### Tuning the volume per atom of SrZrO3 (I4/mcm) by biaxial strain in the (001) plane

Using VASP with PBEsol, I looked for the biaxial strain in the (001) plane at which the volume per atom of SrZrO3 (I4/mcm) came to 13.419 Å³, allowing a deviation of 0.050 Å³. Only the settings -2.4, -1.2, 0, +1.2 and +2.4 % were available for runs, so I could not check anything in between.

My first run was at 0 %. It gave 13.745 Å³. The result so far was too high, and stretching a crystal usually gives it more volume. That pointed to -1.2 % as the next setting, which gave 13.503 Å³.

Right direction, not far enough. The next run, further along at -2.4 %, gave 13.270 Å³. In the end there was no suitable setting. The target of 13.419 Å³ fell between the results of -2.4 % and -1.2 %, adjacent settings whose values both lay outside the tolerance. The nearer one was -1.2 %, with 13.503 Å³, and a linear estimate placed the target near -1.6 %.